At which biaxial strain in the (001) plane does the minimum direct gap of Ca2ScVO6 (I4/m) reach 3.07 eV, within 0.01 eV? We answer this with calculations using HSE06 in the unnamed code. These calculations start from structures relaxed with PBE. The calculations can be done only at -2, -1, 0, +1 and +2 %.

We start at 0 %. The result is 2.93 eV.
The value falls short of the target. A second run is needed to see the trend. At -2 % we get 3.07 eV.
The result agrees with 3.07 eV within the tolerance. The search ends after two runs.